The task is to find the share of O replaced by Se that brings the Young's modulus of CaO (rock salt) to 141.26 GPa, within 5.00 GPa. Calculations with PBEsol in Quantum ESPRESSO 7.5 answer it. We restrict the search to 0, 25, 75 and 100 %, since the setup allows runs at these settings only.

The first result is 195.43 GPa, at 0 %. At the outermost setting the first run gives a value that is too high. The remaining candidates all lie on one side, and the next run, with 75 %, gives 96.10 GPa. Drawing a straight line through the last two results, we expect the target at about 41 %. The closest setting we can use is 25 %, which gives 140.63 GPa. This falls within the tolerance, which completes the search in three runs.